At which biaxial strain in the plane normal to [001] does the band gap of MoTe2 (P6_3/mmc) come to 0.26 eV, within 0.01 eV? I settle this with PBEsol calculations in the unnamed code. The set of settings I can compute is fixed to 0, +0.6, +1.2, +1.8 and +2.4 %, and no other setting can be checked.

At 0 %, the first calculation yields 0.33 eV. +0.6 % is my second choice: the first run sat at one end of the available settings and returned a value that was too high, so the remaining options all lie on one side. The run with +0.6 % gives 0.30 eV. From a straight line through the last two results, I expect the target near +1.40 %. At +1.2 %, the nearest setting I can use, the result is 0.26 eV. That meets the target of 0.26 eV within the tolerance, and the search ends after three runs.